The task is to find the pressure at which Mg2ZnCdO4 (P3m1) has a mean nearest-neighbour distance of 1.984 Å. A deviation of 0.001 Å is allowed. Each run uses PET-MAD-S 1.6 in UPET. Settings in between cannot be run. The allowed settings are 0, 1.5, 3 and 6 GPa.

We start at 0 GPa. The result is 1.991 Å. The result so far is too high. We know that pressure usually brings the atoms closer together. So the next run uses 3 GPa. It gives 1.977 Å. By a straight line through the last two points, the target lies at about 1.5 GPa. We run at 1.5 GPa, the nearest setting. This gives 1.984 Å. The result agrees with 1.984 Å within the tolerance. The search ends after three runs.